Among 9 crystals of space group Imm2, one with a minimum optical phonon frequency of 263.25 cm⁻¹ ± 5.00 cm⁻¹ is to be found. PET-OMAD-S calculations in UPET 0.3.1 are made for one candidate at a time. The bulk modulus of each candidate, known from earlier calculations, is listed in the table below.

```json
[
  {"candidate": "TaNbBiAs", "bulk modulus (GPa)": 142.8},
  {"candidate": "ZnCd4Se3S2", "bulk modulus (GPa)": 55.9},
  {"candidate": "SrTiGa2Pt2", "bulk modulus (GPa)": 95.1},
  {"candidate": "VWN2", "bulk modulus (GPa)": 346.1},
  {"candidate": "MgCd4Te3Se2", "bulk modulus (GPa)": 42.9},
  {"candidate": "SiSn8C", "bulk modulus (GPa)": 53.2},
  {"candidate": "Hf2TiCN2", "bulk modulus (GPa)": 238.6},
  {"candidate": "MgCd4Se4S", "bulk modulus (GPa)": 51.5},
  {"candidate": "BeCd2SeS2", "bulk modulus (GPa)": 65.1}
]
```

The candidates were chosen with the help of a trend seen in earlier results for crystals of space group Imm2: where the bulk modulus is higher, the minimum optical phonon frequency is mostly higher as well. First, ZnCd4Se3S2 is tried, giving 32.34 cm⁻¹. The result is below the target. VWN2, whose bulk modulus is higher (346.1 GPa), is calculated next, and 261.03 cm⁻¹ is obtained. This crystal is therefore the one that was sought, and the search ends after two runs.